Search among crystals that contain magnesium for a target effective hole mass

Runs with PBE in ABINIT 10.8.3 are used to find a crystal with an effective hole mass of 1.884 mₑ, within 0.050 mₑ. There are 14 crystals that contain magnesium to choose from, and they are calculated one at a time.

The minimum direct gap of each candidate is known from earlier calculations. The table lists these values.

```
candidate    structure  minimum direct gap (eV)
Mg2TiSiO6           R3                     3.47
MgZn5Cd2Te8       P3m1                     0.88
SrMgZnN2          P2/c                     1.06
MgZn3Cd2O6        C222                     0.54
CaMgZnN2          P2/c                     1.28
BaMgS2            R-3m                     2.55
MgZnSe2           P3m1                     1.57
MgZnCdO3          Imm2                     0.81
MgAl2C2          P-3m1                     2.97
MgS             P6_3mc                     3.36
MgZnPbS3          Imm2                     1.75
Mg3Se2S           P3m1                     2.58
MgSiO3             R3c                     5.20
MgO             P6_3mc                     3.45
```

Among crystals that contain magnesium, a larger minimum direct gap mostly goes with a larger effective hole mass. The search uses this to pick candidates.

The first run is for MgZnPbS3. It gives 0.332 mₑ. The result is too low. So the search turns to a larger minimum direct gap. The choice is MgSiO3, at 5.20 eV. Its result is 1.857 mₑ. This is within the tolerance. This crystal is the one sought.